One candidate at a time, PBE+D3(BJ) calculations in SIESTA 5.4.2 give the effective hole mass of 15 crystals that contain magnesium, until one reaches 0.570 mₑ within 0.030 mₑ.

The table lists the band gap of every candidate, taken from earlier calculations.

```
candidate      structure  band gap (eV)
Mg3Ag2S4           P-43m          1.323
MgZnO2            P4/mmm          1.677
MgGeO2            P2_1/m          2.023
MgZn3Te4            Pmm2          1.524
MgZnCdS3          Cmc2_1          2.137
MgZn3Sn2Se3S3       P31m          0.468
MgZn3Se4            Pmm2          1.663
MgZn3O4             Amm2          1.475
MgZn2CdO4             Pm          0.820
MgZnO2             P-4m2          2.026
Mg2Zn3SnSe3S3       P31m          1.068
Rb2Mg2BiSb          P4mm          0.813
MgZn3Te2S2          P3m1          0.620
Mg2ZnO3            P-3m1          3.147
CaMg2Bi2           P-3m1          0.611
```

Earlier results for crystals that contain magnesium show that those with a larger band gap mostly have a larger effective hole mass. This guides the choice among the candidates.

We begin with MgZn3Sn2Se3S3. Its effective hole mass comes out as 0.449 mₑ.

Too low. The next candidate should have a larger band gap, so we take Rb2Mg2BiSb (0.813 eV). Its result is 0.441 mₑ.

Against the rule of thumb, Rb2Mg2BiSb lies further from the target. Other factors than the band gap play a part, and we go on. Since the value falls short of the target, Mg2Zn3SnSe3S3 follows, with a larger band gap of 1.068 eV. It yields 1.196 mₑ.

The last two results, joined by a straight line, reach the target at a band gap of about 0.857 eV. Next comes MgZn2CdO4, the closest left at 0.820 eV, which gives 0.559 mₑ.

Its value matches the target of 0.570 mₑ within the tolerance, so this is the crystal the search looked for.